Which of 11 films with (11-20) faces that contain nitrogen has an ionisation energy of 6.57 eV, within 0.06 eV? The ionisation energy is calculated with HSE06@PBE in GPAW, one candidate at a time. The crystal structures had been relaxed with PBEsol before these calculations. The band gap of every candidate is already known from earlier calculations. The table lists these values.

```
candidate,crystal structure,film,band gap (eV)
InN(11-20),–,"7 Å, In at the surface",1.057
GaInN2(11-20),P3m1,10.1 Å,1.624
YNbSN2(11-20),P-6m2,3.6 Å,2.545
AlBPN(11-20),R3m,7.9 Å,1.759
GaBN2(11-20),R3m,8.6 Å,3.373
GaAl3N4(11-20),P3m1,7.8 Å,3.685
MgGeN2(11-20),R-3m,8.9 Å,1.773
BN(11-20),wurtzite,10.2 Å,5.511
Ga5In3Bi2N10(11-20),–,"8 Å, Bi at the surface",2.438
Ga3AlN4(11-20),P3m1,7.9 Å,3.200
GaN(11-20),R-3m,9.4 Å,1.365
```

Earlier results for films with (11-20) faces that contain nitrogen show that those with a larger band gap mostly have a higher ionisation energy. This guides the choice of the next candidate.

We start with InN(11-20) and obtain 5.97 eV.

Too low, so we move to a larger band gap. For MgGeN2(11-20), with 1.773 eV, the result is 5.25 eV.

Against the rule of thumb, MgGeN2(11-20) moved the value away from the target. The band gap alone does not decide the outcome. Result too low. Moved to a larger band gap with GaAl3N4(11-20) (3.685 eV): 6.55 eV.

GaAl3N4(11-20) reaches the target, at 6.55 eV, after three runs in total.